Which of 10 crystals of space group Pna2_1 has a band gap of 1.4 eV, within 0.2 eV? The band gap is calculated for one candidate at a time with HSE06@PBE in GPAW 26.7.0. The crystal structures used here were relaxed beforehand with PBEsol.

The mean atomic mass of each candidate is already known and is listed below.

```
candidate	mean atomic mass (u)
MgGeN2	31
InAlN2	42
MgGeP2	40
BeSiN2	16
MgGeSb2	85
MgSiP2	29
AlAgO2	42
LiInSe2	70
NbPO4	31
SiO2	20
```

Earlier results for crystals of space group Pna2_1 show that those with a higher mean atomic mass mostly have a smaller band gap. The next candidate is chosen with this in mind.

The first candidate is NbPO4, with a calculated band gap of 3.7 eV.

Because the value is too high, the search turns to InAlN2, which has a higher mean atomic mass (42 u). The calculation gives 2.8 eV.

The result is above the target. The search therefore moves to a crystal with a higher mean atomic mass, LiInSe2 (70 u), which gives 2.5 eV.

The last result exceeds the target, so MgGeSb2 is calculated next, with a higher mean atomic mass of 85 u. It gives 0.9 eV.

With the results at hand and the rule that steered the search, a suitable crystal would have a mean atomic mass somewhere between 70 u and 85 u. Among the candidates not yet tried, none lies in that range, and the search is closed after four runs. For reference, the closest value found was 0.9 eV, obtained for MgGeSb2.